Determination of the biaxial strain in the (001) plane at which Sr2HfSnO6 (I4/m) attains a prescribed mean nearest-neighbour distance

Runs at different values of the biaxial strain in the (001) plane were performed with PBEsol in VASP 6.6.1 in order to bring the mean nearest-neighbour distance of Sr2HfSnO6 (I4/m) to 2.1351 Å, within 0.0020 Å. Runs are possible at -3, -1.5, 0, +1.5 and +3 % only, and no other settings were considered.

The search is started at 0 %, which yields 2.1643 Å.
The last value was found to be too high. This points to the side of -3 %, because stretching a crystal usually moves its atoms apart, and a value of 2.1356 Å was obtained with that setting.
The target value, 2.1351 Å, is thus reached within the tolerance, and the search was stopped.